Target: a uniaxial stress of -3.4 GPa for FeN (zinc blende), within 0.4 GPa. Variable: strain along [110] under uniaxial stress. Method: PBEsol in the unnamed code. The calculations can be done at -1.6, -0.8, +0.8 and +1.6 % and at no other setting.

A first calculation at +0.8 % yields 1.9 GPa. Because more stretching needs more tensile stress and the current value is too high, the next setting to try is -0.8 %. This yields -1.9 GPa. Draw a straight line through the last two results. It meets the target at roughly -1.43 %. Next run: -1.6 %, giving -3.5 GPa. The target was -3.4 GPa. This result is within the tolerance, so the search ends.